# Which of the crystals of space group P-3m1 meets a set minimum direct gap

The aim was to find which of 12 crystals of space group P-3m1 had a minimum direct gap of 3.39 eV, within 0.20 eV. The minimum direct gap was calculated for one candidate at a time with HSEsol in the unnamed code. Structure relaxation had been done earlier with PBE. The candidates and their known mean atomic masses are listed below.

| candidate | mean atomic mass (u) |
|---|---|
| CsScMo2O8 | 41.48 |
| HfSnO4 | 60.20 |
| AlGaCu2O4 | 35.97 |
| SnPb2Te2Se | 144.55 |
| AlInCu2O4 | 41.61 |
| MgZn2O3 | 33.84 |
| V2Tl4O7 | 79.34 |
| SnPb2Se3 | 128.34 |
| Cd2PbSe2S | 103.67 |
| Zr2HfO6 | 50.77 |
| Mg2SnSe3 | 67.37 |
| HfSiO4 | 45.10 |

The search drew on earlier results for crystals of space group P-3m1, in which a higher mean atomic mass mostly coincided with a smaller minimum direct gap.

1. Candidate 1, SnPb2Te2Se, gave a minimum direct gap of 0.72 eV.
2. Below target, so the search moved to a lower mean atomic mass: V2Tl4O7 (79.34 u) gave 3.44 eV.

The match was found here, after two runs.